The task is to find the strain along [001] under uniaxial stress at which Si5Ge (Imm2) has a minimum direct gap of 0.92 eV, to within 0.01 eV. Calculations with PBEsol, run in GPAW, are used for this. Only the settings 0, +1, +2 and +3 % can be computed.

The first run, at +2 %, gives 0.98 eV. The value is above the target. Since a single point gives no direction, a second run follows at +3 %. It gives 1.01 eV. From a linear estimate based on the last two runs, the target should be reached at roughly 0.0 %. The nearest available setting is 0 %, so the next run is made there. It gives 0.92 eV. The target is reached within the tolerance after three runs, and the search ends here.